Finding the biaxial strain in the (001) plane at which Co2Pt2Si3Ge (Pm) attains a chosen volume per atom

The aim here is to find at which biaxial strain in the (001) plane the volume per atom of Co2Pt2Si3Ge (Pm) comes to 13.19 Å³, within 0.03 Å³. I answer this with PBEsol calculations in VASP 6.6.1. Calculations can be carried out only at the following settings: -2.4, -1.2, 0, +1.2 and +2.4 %.

The initial calculation at 0 % resulted in 13.50 Å³. Given that stretching a crystal usually gives it more volume, and that the value so far was too high, the appropriate next setting was -1.2 %. At this setting I found 13.33 Å³. From a linear estimate through the last two points, the target should lie at roughly -2.2 %. I chose -2.4 % as the nearest available setting, which gave 13.17 Å³. This lies within the tolerance around the target of 13.19 Å³, so I ended the search after three runs.